**Finding the strain along [100] under uniaxial stress that gives Pt2Sn2SeS7 (Cm) a chosen minimum direct gap**

For Pt2Sn2SeS7 (Cm), we look for the strain along [100] under uniaxial stress at which the minimum direct gap comes to 1.625 eV, within 0.005 eV. Each run is a calculation with r2SCAN+rVV10 in VASP. Before these calculations, the structures had been relaxed with another method, r2SCAN+D3(BJ). Calculations are available only at the following settings: -3, -1.5, 0, +1.5 and +3 %.

Our starting point is 0 %, which gives 1.590 eV. The value is too low. Since one run cannot tell us in which direction to move, we try a second setting, −1.5 %, and obtain 1.559 eV. A straight line through the last two runs reaches the target at about +1.7 %. The nearest available setting is +1.5 %, which gives 1.622 eV. With this, the target of 1.625 eV is met within the tolerance, and the search is complete.